Tuning the mean nearest-neighbour distance of Sc2Ge2O7 (Fd-3m) by adjusting the biaxial strain in the (111) plane

Our target is a mean nearest-neighbour distance of 1.9207 Å for Sc2Ge2O7 (Fd-3m), within 0.0010 Å, and the setting to vary is the biaxial strain in the (111) plane. Each run is a PBEsol calculation in GPAW. The choice is limited, as the calculations can be carried out only at -1.6, -0.8, 0, +0.8 and +1.6 %.

We begin at -0.8 %, which yields 1.9292 Å. Because stretching a crystal usually moves its atoms apart, a value that is too high points towards -1.6 %. Running that setting yields 1.9208 Å. That lies within the tolerance, and no further runs are needed.